## Search over pressure for a target minimum direct gap in ZnCd2S3 (Imm2)

This record follows a search for the pressure that brings the minimum direct gap of ZnCd2S3 (Imm2) to 1.271 eV, within 0.010 eV. All runs used PBEsol+D3(BJ) in Quantum ESPRESSO 7.5. The crystal structures were relaxed beforehand with a different method, PBE. Results can be looked up for the settings 0, 1.5, 3 and 6 GPa, but not for any intermediate setting.

At 1.5 GPa, the first run gives 1.131 eV. That is too low, and one run alone does not show which way to go, so a second run is made at 0 GPa. It gives 1.072 eV. A straight line through the last two runs reaches the target at about 5.1 GPa. The nearest setting available is 6 GPa, which gives 1.270 eV. That is close enough to the target of 1.271 eV, and the search ends after three runs.